This memo describes a search for the biaxial strain in the (0001) plane at which BP (wurtzite) has a minimum direct gap of 3.002 eV, with a tolerance of 0.007 eV. The calculations use r2SCAN in VASP. Only the following settings can be evaluated: -1, -0.5, 0, +0.5 and +1 %.

At −0.5 %, the initial run gives 2.974 eV. Since the result falls short of the target and the direction is not yet known, a further run is made at 0 %, giving 2.941 eV. A linear estimate from the last two runs places the target near −0.92 %. The run is therefore made at −1 %, the closest available setting, and gives 3.007 eV. The result agrees with the target of 3.002 eV within the tolerance, so no further runs are needed.